We look for the biaxial strain in the (001) plane that brings the mean nearest-neighbour distance of BaSrRu2O6 (Fm-3m) to 2.147 Å (tolerance 0.003 Å), calculating with PBE in Quantum ESPRESSO. The available settings are -4.5, -3, -1.5 and 0 %, and no others.

At 0 %, the result is 2.169 Å. We are too high at the moment. Since stretching a crystal usually moves its atoms apart, −1.5 % is the sensible next step. It comes out at 2.147 Å. That is within the tolerance, so the search stops here.